We seek, among 10 crystals that contain calcium, one whose degree of spin polarisation near the Fermi level is 88 % within 2 %, calculating the degree of spin polarisation near the Fermi level of one candidate at a time with PBEsol in Quantum ESPRESSO 7.5. The table lists the mean nearest-neighbour distance of each candidate as obtained in earlier calculations.

```
candidate	mean nearest-neighbour distance (Å)
Ca2TiFeO6 (P4/mmm)	2.017
CaRu2PbO6 (I-42m)	2.069
Ca2ScRuO6 (C2/m)	2.028
SrCaZrVO6 (F-43m)	2.092
SrCaCo2O5 (Pmmm)	1.983
SrCaCr2O5 (Pmmm)	2.032
CaFe2GeO6 (Fm-3m)	2.011
Ca2TiVO6 (P4/mmm)	2.049
BaCaRu2O6 (P4/mmm)	2.110
Ca2Ir2O5 (P4/mmm)	2.112
```

Among crystals that contain calcium, a larger mean nearest-neighbour distance has mostly gone with a lower degree of spin polarisation near the Fermi level in earlier results. The choice of candidate follows this trend.

1. The first candidate is CaRu2PbO6. Its degree of spin polarisation near the Fermi level: 30 %.
2. Below the target, so the choice moves to a smaller mean nearest-neighbour distance. SrCaCo2O5 (1.983 Å) gives 87 %.

This crystal is the one sought, and the search ends.